**Searching crystals that contain niobium for a target formation energy**

Which of 10 crystals that contain niobium has a formation energy of -0.2469 eV/atom, within 0.0600 eV/atom? The formation energy is calculated with LDA in Quantum ESPRESSO, one candidate at a time.

The following table collects the volume per atom of the candidates from earlier calculations.

| candidate | structure | volume per atom (Å³) |
|---|---|---|
| TaNbVN3 | P3m1 | 9.76 |
| Nb6IrSn | Pm-3 | 17.03 |
| TaNbVN3 | P-6m2 | 9.76 |
| TaNbW2Mo2 | Amm2 | 15.77 |
| Ta2NbCN2 | Amm2 | 11.24 |
| NbSi | Cmcm | 14.85 |
| NbW2Mo3 | C2/m | 15.47 |
| NbMoN2 | Pmm2 | 10.09 |
| NbCrGe | P3m1 | 14.99 |
| ZrNbSi2 | Pmmm | 16.14 |

For crystals that contain niobium, previous results suggest a simple guide: where the volume per atom is larger, the formation energy is mostly higher as well. The candidates are picked with this in mind. The first candidate is NbSi, with a formation energy of -0.6332 eV/atom. Because this is too low, we try Nb6IrSn, which has a larger volume per atom (17.03 Å³), and obtain -0.2862 eV/atom. This is close enough to -0.2469 eV/atom, so this crystal is the answer to the search.